At which pressure does the mean nearest-neighbour distance of Os (hcp) reach 2.6623 Å, within 0.0006 Å? I answer this with PBEsol calculations in Quantum ESPRESSO. Keep in mind that the calculations cover just 0, 1.5, 3 and 6 GPa. Values in between were not computed.

I begin with 0 GPa, which yields 2.6684 Å.

The value so far is too high. Since pressure usually brings the atoms closer together, I know which side to search on, and I try 1.5 GPa next. It gives 2.6655 Å.

A straight line through the last two runs reaches the target at about 3.2 GPa. The nearest setting available is 3 GPa, and it gives 2.6626 Å.

This meets the target of 2.6623 Å within the tolerance, and the search stops.

The table below lists all the runs I have just described, in the order in which I made them.

| pressure (GPa) | mean nearest-neighbour distance (Å) |
|---|---|
| 0 | 2.6684 |
| 1.5 | 2.6655 |
| 3 | 2.6626 |